We look among 8 films with (010) faces for one whose ionisation energy equals 5.5 eV to within 0.1 eV. Each candidate in turn receives an r2SCAN calculation in the unnamed code. Before these calculations, we relax the crystal structures with PBEsol.

The table below lists the band gap for every candidate, taken from earlier calculations.

```
candidate,crystal structure,film,band gap (eV)
MgZn3O4(010),Cm,8.1 Å,2.190
Ga3AlN4(010),Cm,7.9 Å,2.385
Ba2LaTaO6(010),C2/m,6.0 Å,2.728
GeSn4Te2S3(010),R3m,8.3 Å,0.984
Ga5InP6(010),Cm,17.5 Å,1.260
Ge4Sn2Te3Se3(010),Cm,18.8 Å,0.441
NbAlO4(010),Pnc2,9.2 Å,3.264
Sc2GaInN4(010),P2_1/m,4.7 Å,0.255
```

Earlier results for films with (010) faces show that those with a larger band gap mostly have a higher ionisation energy. This guides the choice of candidates.

1. We begin with NbAlO4(010), which gives 7.6 eV.
2. Since the result exceeds the target, the next candidate has a smaller band gap. We take Ga5InP6(010) (1.260 eV) and find 5.5 eV.

This crystal matches the target 5.5 eV and ends the search after two runs.